Goal: among 8 crystals of space group Cm that contain selenium, find one with a bulk modulus of 48.29 GPa within 0.80 GPa. Each candidate is calculated in turn with PET-OMAD-S using UPET 0.3.1.

Known values of the mean nearest-neighbour distance, from earlier calculations, for each candidate:

```
candidate      mean nearest-neighbour distance (Å)
Zn2Cd2HgSe3S2                                2.454
ZnHg3Te2SeS                                  2.564
CdPb4Te2Se3                                  3.039
ZnCd3Se4                                     2.540
Zn4TeSe2S                                    2.400
Sb2As2Te5Se                                  2.838
Mg4TeSe3                                     2.598
SbAs3Te5Se                                   2.807
```

Among crystals of space group Cm that contain selenium, earlier results show that a larger mean nearest-neighbour distance mostly goes with a lower bulk modulus, and the choice follows this.

For SbAs3Te5Se, the first candidate, the bulk modulus is 38.82 GPa. Too low. Turning to a smaller mean nearest-neighbour distance, the next candidate is ZnHg3Te2SeS (2.564 Å), which gives 48.07 GPa. With a result matching 48.29 GPa, this crystal is the one looked for. It took two runs.